The question addressed here is at which share of Hf replaced by Zr the lattice parameter b of HfO2 (Pca2_1) comes to 5.025 Å within 0.002 Å. Calculations with PBEsol in the unnamed code provide the answer. Runs can be carried out at 0, 25, 50, 75 and 100 %, and at no other setting.

Starting at 100 %, the calculation returns 5.050 Å. The value from the first run, made at the end of the available range, is too high. The search accordingly moves to the settings that remain on one side, beginning with 50 %, which gives 5.034 Å.

The last two runs, joined by a straight line, point to roughly 22 %. At 25 %, the closest setting that can be used, the result is 5.025 Å. With the result inside the tolerance, the search is complete after three runs.